This record asks which of 12 crystals that contain selenium has a density of 5.5 g/cm³, to within 0.1 g/cm³. The density is calculated for one candidate at a time with mBEEF in VASP 6.6.1. The mean atomic mass of each candidate is already known and is listed below.

| candidate | structure | mean atomic mass (u) |
|---|---|---|
| Mg4TeSe3 | Pm-3m | 57.7 |
| AlSe | Pnnm | 53.0 |
| Cs8TeSeS2 | C2/m | 111.2 |
| BaNa2SiSe4 | I-42m | 65.9 |
| KInSe2 | R-3m | 78.0 |
| LaLuSe3 | Pnma | 110.2 |
| SnSe2 | Fd-3m | 92.2 |
| Ga2GeSe | I-42d | 72.8 |
| Cu2ZnSnSe4 | I-4 | 78.4 |
| MgSe | P4_2/mnm | 51.6 |
| HgPbSe2 | P-4m2 | 141.4 |
| GeSb2Te2Se2 | R-3m | 104.2 |

Earlier work on crystals that contain selenium suggests that their mean atomic masses and densities mostly rise together, a higher mean atomic mass going with a higher density. That guided the selection here.

MgSe is calculated first and gives 3.1 g/cm³. The value is below the target, so GeSb2Te2Se2 is chosen for its higher mean atomic mass of 104.2 u. Its result is 6.6 g/cm³. On a linear estimate the target corresponds to a mean atomic mass of about 87.7 u. Among those left, SnSe2 lies closest with 92.2 u. Its result is 5.5 g/cm³. As this is close enough to the target of 5.5 g/cm³, no further crystals were examined.